## Selecting from crystals of three elements by longitudinal speed of sound

Among 11 crystals of three elements, one with a longitudinal speed of sound within 0.10 km/s of 5.66 km/s is sought. Calculations with PET-OMat-S in UPET are run for one candidate at a time.

For each candidate, the table gives the mean atomic mass, which is known beforehand.

```
candidate      structure  mean atomic mass (u)
CsMg4P3           P4/mmm                  40.4
HfZnGa             P-62m                 104.5
Ni3Ru2Si10        I4/mmm                  43.9
Ni3AuSn4            Pmma                 106.0
GaInPt      half-Heusler                 126.5
Ni4Si3Ge              Pm                  49.0
TaVN2               Imm2                  65.0
Fe3CoB2             Fmm2                  41.3
Zr3Hf2N5            Immm                  70.1
TaNbC               P3m1                  95.3
TaNbMo              P3m1                 123.3
```

Within crystals of three elements, earlier results point to a lower longitudinal speed of sound for those with a higher mean atomic mass, in most cases. This serves as a guide in the search.

1. The first candidate is TaVN2, and its longitudinal speed of sound comes out as 7.62 km/s.
2. Since the value is above the target, a candidate with a higher mean atomic mass is chosen: Ni3AuSn4, at 106.0 u. Its result is 3.92 km/s.
3. A linear estimate from the last two results gives a mean atomic mass of about 86.7 u. With 95.3 u, TaNbC is the closest of the remaining crystals, and it yields 5.62 km/s.

This is the crystal that was looked for, so the search ends here.